At which strain along [110] under uniaxial stress does SrTiO3 (cubic perovskite) reach a volume per atom of 11.77 Å³, within 0.01 Å³? This is answered with PBEsol calculations in VASP 6.6.1. Only the settings -2, -1, 0, +1 and +2 % are available for calculation.

The search starts at 0 %, which gives 11.83 Å³. The search has so far given a value that is too high. We used the fact that stretching a crystal usually gives it more volume to choose the next setting. That setting is −2 %. The result is 11.71 Å³. A straight line through the last two runs reaches the target at about −1.0 %. The nearest available setting is −1 %, which gives 11.77 Å³. This is within the tolerance. The search is complete.